Calculations with PET-OMAD-S in UPET 0.3.1 are used to find, among 13 crystals of space group Pmn2_1, one whose minimum optical phonon frequency is 48 cm⁻¹ within 4 cm⁻¹. Candidates are taken one at a time.

Values of the bulk modulus for all candidates, obtained in earlier calculations, are collected in the table below.

| candidate | bulk modulus (GPa) |
|---|---|
| HfTiGe2 | 128.41 |
| HfPtSi2 | 174.85 |
| ScTaB2 | 181.69 |
| AlGa2SbAs2 | 59.19 |
| LiCuI2 | 25.66 |
| HfNbB2 | 204.31 |
| ScVB2 | 175.82 |
| BaSrCa2Sn2 | 28.12 |
| Hf2TiNbN4 | 257.61 |
| Ti2AlPt2As | 166.38 |
| TaPtSi2 | 197.23 |
| AuRhGe2 | 142.13 |
| Ga2AsP | 69.79 |

In earlier results for crystals of space group Pmn2_1, a higher minimum optical phonon frequency was mostly found where the bulk modulus was higher. This relation, limited to crystals of space group Pmn2_1, is used to select candidates.

1. Beginning with AuRhGe2, the result is 58 cm⁻¹.
2. This is too high, so the next candidate has a lower bulk modulus: HfTiGe2, with 128.41 GPa. It gives 94 cm⁻¹.
3. The value for HfTiGe2 departs from the target, contrary to expectation from its bulk modulus. Other factors play a part, and the search proceeds. Since the result exceeds the target, Ga2AsP is chosen next for its lower bulk modulus of 69.79 GPa. Its value is 68 cm⁻¹.
4. Too high, so the search moves to a lower bulk modulus. AlGa2SbAs2, at 59.19 GPa, yields 48 cm⁻¹.

The target is reached with AlGa2SbAs2, at 48 cm⁻¹.